The aim is to find the share of Pt replaced by Ni that gives Pt (fcc) a bulk modulus of 259.1 GPa, within 4.0 GPa. This is worked out with a series of calculations using PBEsol in the unnamed code. Results can be obtained for 0, 25, 50, 75 and 100 % and nothing in between.

A first calculation at 100 % yields 230.1 GPa. The opening run sat at one end of the range of settings, and its value was too low. With only one direction left to explore, we move to 75 %, which produces 237.5 GPa. Drawing a straight line through the last two results puts the target near 2 %. We take 0 %, the closest setting on offer, and get 288.5 GPa. The last two runs, joined by a straight line, reach the target at roughly 43 %. So the next run is at 50 %, the nearest setting available, giving 250.9 GPa. Since the runs at 0 % and 50 % bracket the target, we try 25 %, which lies between them, and get 271.2 GPa. The search ends without a match. Settings 25 % and 50 % sit next to each other and bracket the target of 259.1 GPa, but both results miss it by more than the tolerance. Of the two, 50 % comes closer, with 250.9 GPa. Drawing a straight line between them puts the target at roughly 40 %.